Here the target is a lattice parameter c of 3.989 Å for Al (I4/mmm), within 0.004 Å, and the quantity we vary is the share of Al replaced by Ru. Calculations are done with r2SCAN in the unnamed code. Keep in mind that calculations are available only at 0, 1.56, 3.12 and 6.25 %, so the answer has to be one of these settings.

Starting at 0 %, we find 4.028 Å. Result of the first run, at an extreme setting: too high. Settings on one side are therefore excluded, and 3.12 % is run next. It gives 3.964 Å. From the last two runs, a linear estimate gives roughly 1.9 %. The closest available choice is 1.56 %, where we find 3.989 Å. This meets the target of 3.989 Å within the tolerance, so no further runs are needed.